I need the strain along [110] under uniaxial stress at which CsPbBr3 (cubic perovskite) has a transverse strain of 1.103 %, with a tolerance of 0.100 %. To find it I ran CHGNet 0.3.0 calculations in the chgnet package at several settings. My runs are limited to -2.4, -1.2, +1.2 and +2.4 %.

At +2.4 % the result is −1.056 %. The value so far is too low. Since a crystal that is stretched in one direction usually shrinks across it, I moved to +1.2 %, which gave −0.529 %. The straight line through the last two results meets the target at about −2.5 %. At −2.4 %, the closest setting, the result is 1.131 %. This value is acceptable, and I stopped the search.

All runs from the steps above appear below in chronological order.

```
strain (%)  transverse strain (%)
2.4                        −1.056
1.2                        −0.529
−2.4                        1.131
```